Adjusting share of K replaced by Rb to reach a set mean nearest-neighbour distance for KF (rock salt)

Runs with PET-OMAD-S in UPET are used to locate the share of K replaced by Rb at which the mean nearest-neighbour distance of KF (rock salt) equals 2.81 Å, within 0.01 Å. Only the following settings are open for runs: 0, 25, 50, 75 and 100 %.

Starting at 50 %, the result is 2.74 Å. With the value too low and only one run so far, the next run is at 25 %. It gives 2.70 Å. From a linear estimate through the last two points, the target lies at about 94 %. The nearest setting available is 100 %, which gives 2.81 Å. That meets the target 2.81 Å within tolerance. Search stopped after three runs.